The task: find the biaxial strain in the (001) plane at which the minimum direct gap of AlGa2B2N5 (Imm2) comes to 3.03 eV, within 0.01 eV. The runs use rVV10 in VASP 6.6.1. Only a limited set of settings is available. It consists of -3.6, -2.4, -1.2 and 0 %.

We start at -3.6 %. The result is 3.17 eV.

The first run used the setting at one end of the range. Its result was too high. Only settings on one side remain, so -1.2 % comes next. It gives 3.03 eV.

Close enough. The target of 3.03 eV is reached, and the search ends after two runs.